The question here is at which pressure the volume per atom of NaBiS2 (R-3m) reaches 22.1 Å³, within 0.1 Å³. I answered it with PBE+D3 calculations in CP2K 2026.2. Runs are possible only at the following settings: 0, 1.5, 3 and 4.5 GPa.

A first run is made at 0 GPa. It gives 24.1 Å³. So far the result is too high. Since pressure lowers the volume per atom, the next setting should be 3 GPa. The run with 3 GPa gives 22.6 Å³. A straight line through the last two runs reaches the target at about 4.0 GPa. The nearest available setting is 4.5 GPa. It gives 22.0 Å³. This is within the tolerance. The search is complete.